Among 11 crystals that contain magnesium, the aim was to find one with an effective electron mass of 0.389 mₑ within 0.010 mₑ. The effective electron mass was calculated for one candidate at a time with r2SCAN in the unnamed plane-wave code.

Previously calculated values of the band gap for the candidates are summarised below.

```
candidate      structure  band gap (eV)
Mg2Zn5Te6S           R3m           1.18
MgSiSnO5            Amm2           3.08
MgZnSn2O6             R3           2.73
Mg2ZnCdSe4         I-42m           2.24
MgSc2GeO6         P2_1/c           5.02
MgZnAlCuTe4          I-4           1.85
Mg2ZnCd2HgTe6         P1           1.37
Mg2Zn3TeSe4          R3m           1.13
MgSn3O4              P-1           1.52
MgZnS2              P3m1           3.05
MgBe3Te2S2           R3m           2.09
```

The choice was guided by earlier results for crystals that contain magnesium, in which a larger band gap mostly went with a larger effective electron mass.

A first calculation for MgZnAlCuTe4 yielded an effective electron mass of 0.153 mₑ. As the last result was too low, the search moved to a larger band gap and took Mg2ZnCdSe4 (2.24 eV), giving 0.169 mₑ. The value was below the target. A crystal with a larger band gap, MgZnSn2O6 at 2.73 eV, was calculated next and yielded 0.269 mₑ. A straight line through the last two results placed the target at a band gap of about 3.32 eV. Of the remaining candidates, MgSiSnO5 came closest (3.08 eV) and gave 0.383 mₑ. This matched the target of 0.389 mₑ within the tolerance, so this crystal was the one being looked for.